At what biaxial strain in the (111) plane does the Fermi velocity of CdTe (rock salt) come to 5.591 ×10⁵ m/s, within 0.005 ×10⁵ m/s? I answered this with optB88-vdW calculations in Quantum ESPRESSO. The crystal structures had already been relaxed with r2SCAN before these calculations were done. Only a fixed set of settings was available for the calculations, namely -1.5, -0.75, 0, +0.75 and +1.5 %, so the answer has to be one of these.

I started at 0 %, which gives 5.581 ×10⁵ m/s. As the value is too low and the right direction is not yet known, the next run was at −1.5 %. It gives 5.636 ×10⁵ m/s.

The results at −1.5 % and 0 % are on either side of the target, so −0.75 % was chosen next. This gives 5.593 ×10⁵ m/s. This lies close enough to the target of 5.591 ×10⁵ m/s, and the search was therefore stopped after three runs. Interpolation between the runs places exactly 5.591 ×10⁵ m/s at about −0.625 %.